The aim is to find the strain along [0001] under uniaxial stress at which Cd6TeSe3S2 (P31m) has a minimum direct gap of 0.60 eV, to within 0.01 eV. Each trial setting is calculated with PBEsol using Quantum ESPRESSO. Runs are available at -1.2, 0, +1.2 and +2.4 % and at no other settings.

At +1.2 %, the starting point, the calculation yields 0.65 eV. The result is higher than wanted. Which way to move is not yet known from one run, so the next calculation is at 0 %. It gives 0.69 eV. A straight line through the last two runs reaches the target at about +2.7 %. The nearest available setting is +2.4 %, which gives 0.60 eV. That is within the tolerance, and the search stops here, after three runs in total.